Control of volume per atom in Y2Sc2In3N7 (Imm2) by share of In replaced by Ga

We determine the share of In replaced by Ga at which the volume per atom of Y2Sc2In3N7 (Imm2) reaches 12.7 Å³ to within 0.1 Å³, using PET-OMat-S calculations in UPET. The search is restricted to the discrete settings 0, 33.3, 66.7 and 100 %.

A first run is performed at 66.7 % and gives 12.3 Å³. The value is too low. Since one run alone does not show which way to proceed, a further run is made at 0 %, which yields 13.1 Å³. A straight line through the last two runs reaches the target at approximately 33 %. The nearest available setting, 33.3 %, gives 12.7 Å³. This value meets the target within the tolerance, and no further calculations are required.